Search over 14 crystals of space group P4/mmm for a mean nearest-neighbour distance of 2.76 Å, within 0.03 Å. One PET-OMat-S calculation per candidate, run in UPET 0.3.1.

The table lists the mean atomic mass, known beforehand, for each candidate.

```
candidate	mean atomic mass (u)
SbSe3	89.7
NbAlPb2O6	63.0
TaNbRu2	119.0
Rb2AlTlCl6	61.5
VW	117.4
Al3Co2Ir	65.2
CrCuTe2	92.7
AlNi6Pd	60.7
YSc7N8	32.2
Cd3BN3	55.7
Mg4PbSb2P2	67.8
SrGaCO2	40.3
Ti3AlRu2	62.1
ZnAlPt6	157.9
```

Earlier results for crystals of space group P4/mmm show that those with a higher mean atomic mass mostly have a larger mean nearest-neighbour distance. This guides the choice of the next candidate. Starting with TaNbRu2: 2.72 Å. Too low, so a crystal with a higher mean atomic mass is next: ZnAlPt6 (mean atomic mass 157.9 u). It gives 2.76 Å. This crystal is the one that was looked for, and the search ends.